Runs at different values of the strain along [11-20] under uniaxial stress were performed with r2SCAN in VASP in order to bring the density of Ta2NbCo9 (P-3m1) to 11.55 g/cm³, within 0.02 g/cm³. Runs can be carried out at -1.5, 0, +1.5 and +3 % and at no other settings.

The initial run is performed at 0 % and gives 11.67 g/cm³.

Because stretching a crystal usually lowers its density, and the current value is too high, the search was moved to +1.5 %. There, 11.58 g/cm³ was obtained.

The previous step went in the right direction but not far enough. The next calculation is therefore performed further on, at +3 %, and gives 11.50 g/cm³.

Between the neighbouring settings +1.5 % and +3 %, the calculated values enclose the target of 11.55 g/cm³, yet neither is close enough to it. Of the two, +1.5 % is closer, giving 11.58 g/cm³. The target is estimated by linear interpolation to be reached near +2.1 %.

The runs are summarized below in chronological order.

```json
[
  {"strain (%)": 0, "density (g/cm³)": 11.67},
  {"strain (%)": 1.5, "density (g/cm³)": 11.58},
  {"strain (%)": 3, "density (g/cm³)": 11.50}
]
```